Which of these 14 crystals of two elements has a minimum optical phonon frequency of 61.26 cm⁻¹, within 6.00 cm⁻¹? I calculated the minimum optical phonon frequency one candidate at a time with PBEsol in VASP.

The table lists the volume per atom of each candidate, known from previous calculations.

\begin{tabular}{lr}
\hline
candidate & volume per atom (Å³) \\
\hline
Li2Ag3 (I4/mmm) & 15.39 \\
La3Sn (Cu3Au type) & 30.30 \\
FeNi2 (CdI2 type) & 10.62 \\
OsSi (P2\_13) & 13.39 \\
SiSe2 (I-42d) & 25.44 \\
AgSn2 (fluorite) & 24.81 \\
Al2Re (CdI2 type) & 14.28 \\
NaSi2 (P4\_132) & 21.50 \\
Cu3Se2 (P4mm) & 16.21 \\
MnFe (WC type) & 10.03 \\
HgPt3 (Cu3Au type) & 16.09 \\
InC (wurtzite) & 16.61 \\
Sr2Hg (I4/mmm) & 37.00 \\
CrN (WC type) & 7.85 \\
\hline
\end{tabular}

The choice leans on earlier results for crystals of two elements, where a larger volume per atom has mostly meant a lower minimum optical phonon frequency.

I started with MnFe, which gives a minimum optical phonon frequency of 213.34 cm⁻¹. That's too high, so next is a crystal with a larger volume per atom: NaSi2, at 21.50 Å³. It gives 63.58 cm⁻¹. That is the one. Finished after two runs.